The mean nearest-neighbour distance of MgZnSeS (P3m1) depends on the thickness of a film with (11-20) faces. We look for the setting that gives 2.365 Å, within 0.002 Å. Each run uses PBE in GPAW 26.7.0. Only a fixed set of settings is available: 4.1, 6.1, 8.1 and 10.1 Å.

The first run, at 4.1 Å, gives 2.334 Å. With the first run placed at the extreme end of the range and its result too low, the search could only move in one direction. 8.1 Å was therefore tried next, giving 2.371 Å. The target falls between the runs at 4.1 Å and 8.1 Å. We test 6.1 Å in between. The result is 2.366 Å. We are within the tolerance now, and the search stops after three runs.

Here are all the runs in order.

```
thickness (Å)  mean nearest-neighbour distance (Å)
4.1                                          2.334
8.1                                          2.371
6.1                                          2.366
```